Aim of this series: the share of C replaced by P giving TiTa3C3 (R3m) a lattice parameter a of 3.1207 Å within 0.0010 Å, found from runs with r2SCAN in the unnamed code. We could run the calculations at 0, 4.76, 8.33 and 16.67 %, and at no other settings.

A first calculation at 8.33 % gave 3.1340 Å.
Since the value was too high and one run gave no direction, the next run was placed at 16.67 %. Result: 3.1351 Å.
The result moved away from the target, so the setting was changed to 0 %, on the other side. Result: 3.1082 Å.
Between 0 % and 8.33 % the result crossed the target, so 4.76 % was tried next, giving 3.1206 Å.
That met the target within the tolerance. The search was closed after four runs.
Interpolating between runs, exactly 3.1207 Å would have been reached at about 4.79 %.

All runs described above are listed below in the order they were made.

| share replaced (%) | a (Å) |
|---|---|
| 8.33 | 3.1340 |
| 16.67 | 3.1351 |
| 0 | 3.1082 |
| 4.76 | 3.1206 |